# The pressure needed for a given band gap of SiS2 (Ibam)

To find the pressure at which SiS2 (Ibam) has a band gap of 2.82 eV within 0.08 eV, runs at several settings are calculated with PBE in the unnamed code. Calculations are available only at 0, 0.9, 2.1, 4.5, 9, 15, 22.5 and 30 GPa.

A first run at 0 GPa yields 3.10 eV.

At the first setting, which lies at the edge of the range, the value was too high. The search continues on the only side left, with 0.9 GPa, and the result is 2.81 eV. Since the value is now within the tolerance, no further runs are needed. The search took two runs in all.